## Picking a crystal by its volume per atom: a look at crystals of space group Amm2

We are looking for a crystal with a volume per atom of 11.85 Å³, within 0.30 Å³, among 13 crystals of space group Amm2. The volume per atom of each candidate is calculated with PBE+D3(BJ) in VASP, one by one. The table below gives the mean atomic mass, which is known for all candidates:

```
candidate,mean atomic mass (u)
Ga2PN,46.11
Bi4BrCl3O4,90.51
B3PN2,15.24
Al3In3P2N4,45.28
AlPN2,21.49
GaAgSeS,72.16
ZnSn3O4,60.69
AlGa2B3P6,32.06
GaAlN2,31.18
Zn5CdO6,44.61
Sb2Br5Cl,84.81
Sn3PbO4,78.42
In2W2SiP,109.40
```

The choice is guided by a pattern seen earlier in crystals of space group Amm2. Those whose mean atomic mass is higher mostly have a larger volume per atom.

We start with ZnSn3O4, which comes out at 17.42 Å³. The value lies above the target. A crystal with a lower mean atomic mass should help, so AlGa2B3P6 (32.06 u) is next, giving 19.81 Å³. AlGa2B3P6 breaks the rule of thumb. Its result lies further from the target, which shows that the mean atomic mass alone does not decide the outcome. As the result is too high, we proceed to AlPN2, whose mean atomic mass of 21.49 u is lower. The calculation gives 11.75 Å³. That settles it: this crystal is the one we were after.